At which share of P replaced by As does Al2B3P5 (Cm) attain a lattice parameter c of 8.86 Å within 0.02 Å? I address this question with PBEsol in GPAW 26.7.0. Calculations were feasible at 0, 40, 60, 80 and 100 % and at no other setting.

A first calculation at 100 % results in 8.90 Å. My first result, obtained at one limit of the settings, exceeded the target. With only one direction left to explore, I ran 60 % next and obtained 8.71 Å. The runs at 60 % and 100 % enclose the target. A run at 80 % in between yields 8.86 Å. This matches the target of 8.86 Å within the tolerance, so I stopped the search after three runs.